**Finding the biaxial strain in the (110) plane that gives MgZnTe2 (P-4m2) the wanted mean nearest-neighbour distance**

The question here is at which biaxial strain in the (110) plane the mean nearest-neighbour distance of MgZnTe2 (P-4m2) reaches 2.738 Å, within 0.001 Å. We answer it with PBE calculations in VASP. Runs can only be done at the following settings: 0, +0.8, +1.6 and +2.4 %.

We start at 0 % and get 2.724 Å. We know that stretching a crystal usually moves its atoms apart. With the current value too low, that points toward +1.6 %, which comes out at 2.734 Å. Drawing a straight line through the last two results puts the target near +2.24 %. We run the closest setting, +2.4 %, and get 2.740 Å. No setting hits the target here. +1.6 % and +2.4 % sit next to each other and their results bracket 2.738 Å, yet both miss the tolerance. The nearest one is +2.4 %, at 2.740 Å, and interpolating linearly between them puts the target at roughly +2.13 %.